**Finding the share of Na replaced by K that gives Na (bcc) its wanted density**

The task: find the share of Na replaced by K that gives Na (bcc) a density of 0.93 g/cm³, within 0.01 g/cm³. We use PBE in VASP 6.6.1. The available runs use 0, 25, 50, 75 and 100 %, and nothing lies in between.

We start at 25 % and obtain 1.01 g/cm³. We need a second point, because the value is too high and one run does not show the way. At 75 % we get 0.93 g/cm³. This meets the target of 0.93 g/cm³ within the tolerance, after two runs in total.